# Dependence of the mean nearest-neighbour distance of Cu3AsS4 (Pmn2_1) on biaxial strain in the (001) plane, with a search for a set value

Calculations with PET-OMat-S in UPET 0.3.1 serve to establish the biaxial strain in the (001) plane at which Cu3AsS4 (Pmn2_1) attains a mean nearest-neighbour distance of 2.2911 Å, within 0.0008 Å. The available runs are restricted to the settings -1, -0.5, 0, +0.5 and +1 %.

A first calculation at 0 % gives 2.2831 Å. As the current value is too low and stretching a crystal usually moves its atoms apart, the search moves to +1 %. The result there is 2.2908 Å. With this result the target of 2.2911 Å is met within the tolerance, and the search ends.